**Searching crystals of space group C2 for a crystal with the wanted minimum direct gap**

The task is to find, among 14 crystals of space group C2, one whose minimum direct gap is 1.987 eV, within 0.200 eV. I calculate candidates one by one with HSE06 in VASP 6.6.1. The geometries are those relaxed with PBEsol, a separate step with another method.

I start from the known mean atomic mass of the candidates, listed here.

```
candidate    mean atomic mass (u)
YScSi2O7                    27.46
SnSiO4                      35.13
Cu2B2Te3S                   70.45
V2Pb3O8                     65.50
HfSi3O8                     32.56
ZrSi2O6                     27.04
LiScAs2O7                   28.52
Zn2Cd2Te3Se                102.17
GeC3O8                      19.72
Lu2NbVO8                    51.81
TiSn3Se2S6                  62.86
Ti3GeO8                     28.69
SiSnSe4                     77.11
HfTi2O6                     41.14
```

The choice follows a trend from earlier results for crystals of space group C2: a higher mean atomic mass mostly comes with a smaller minimum direct gap.

I start with SnSiO4, which gives 4.880 eV.

The value is too high. Next is V2Pb3O8, with a higher mean atomic mass of 65.50 u, and it gives 3.959 eV.

Since the result lies above the target, I pick SiSnSe4, whose mean atomic mass is higher at 77.11 u. It gives 1.878 eV.

That is within the tolerance, so this is the crystal the search was for.